Using r2SCAN+rVV10 in VASP 6.6.1, I looked for the biaxial strain in the (001) plane that brings the density of Ge2Sn2Te2SeS (Pm) to 5.551 g/cm³, to within 0.020 g/cm³. Keep in mind that we can run it at -3, -1.5, 0, +1.5 and +3 %, and at no other setting.

The first run was at 0 %, with a result of 5.643 g/cm³. The value so far is too high. Since stretching a crystal usually lowers its density, the next setting belongs on the side that corrects this, so I tried +1.5 %, which gives 5.625 g/cm³. The direction was right, but the step was too small. The next run, at +3 %, gave 5.538 g/cm³. With 5.538 g/cm³ at +3 %, the target is met. In all, this took three runs. Between the runs, an interpolation puts exactly 5.551 g/cm³ at about +2.78 %.